Searching crystals of space group R3m that contain tellurium for a given transverse speed of sound

This page records a search among 10 crystals of space group R3m that contain tellurium for a transverse speed of sound of 1.45 km/s (tolerance 0.02 km/s). Each candidate was calculated individually with MACE-MPA-0 as implemented in MACE 0.3.16.

The known mean atomic masses of the candidates are as follows.

```
candidate,mean atomic mass (u)
AlCuTe2,86.4
Ge4Te3S,88.2
Hg4Te2SeS,146.1
Cd3Hg2Te5,137.6
Mg2ZnCdTe4,92.1
Zn4Te2SeS,78.5
Zn6CdTe5Se2,92.9
ScTlTeSe,114.0
AlAgTe2,97.5
Cd4Te2SeS,102.0
```

Among crystals of space group R3m that contain tellurium, a higher mean atomic mass has in earlier results mostly gone together with a lower transverse speed of sound, and the search makes use of this.

The search begins with ScTlTeSe, which gives 1.77 km/s. To lower the result, a candidate with a higher mean atomic mass is needed. Hg4Te2SeS, at 146.1 u, gives 1.40 km/s. The last two results define a straight line. It reaches the target at a mean atomic mass of about 141.8 u. Among those left, Cd3Hg2Te5 is closest, at 137.6 u, and gives 1.44 km/s. Since the value is within the tolerance, this crystal is identified as the one sought, and no further candidates need to be examined.